## Picking from films that contain aluminium the crystal closest to a target minimum direct gap

Target: a minimum direct gap of 1.22 eV, give or take 0.20 eV. Candidates: 10 films that contain aluminium. Method: PBEsol in GPAW, one crystal per run. The table lists the mean nearest-neighbour distance of every candidate, taken from earlier calculations.

| candidate | crystal structure | film | mean nearest-neighbour distance (Å) |
|---|---|---|---|
| AlGeP(11-20) | P3m1 | 7.8 Å | 2.361 |
| AlGa2InS6(010) | Cm | 5.5 Å | 2.271 |
| AlF3(10-10) | R-3c | 5.7 Å | 1.707 |
| AlIn4As3P2(100) | C2 | 9.4 Å | 2.517 |
| Al2CO(11-20) | P-6m2 | 6.9 Å | 1.931 |
| Al5InP6(010) | Cm | 5.9 Å | 2.361 |
| Al2In3SbAs4(010) | Cm | 6.4 Å | 2.545 |
| Al2O3(0001) | R-3c | 8.7 Å | 1.804 |
| AlGa4As5(010) | Cm | 8.1 Å | 2.447 |
| Al2InSbAs2(010) | Imm2 | 8.5 Å | 2.527 |

Earlier results for films that contain aluminium show that those with a larger mean nearest-neighbour distance mostly have a smaller minimum direct gap. That guides the choice here.

First candidate: Al2In3SbAs4(010). Its minimum direct gap comes out at 0.59 eV. Too low, so we go to a smaller mean nearest-neighbour distance: AlGa4As5(010) (2.447 Å), which gives 1.17 eV. So this is the crystal we were looking for.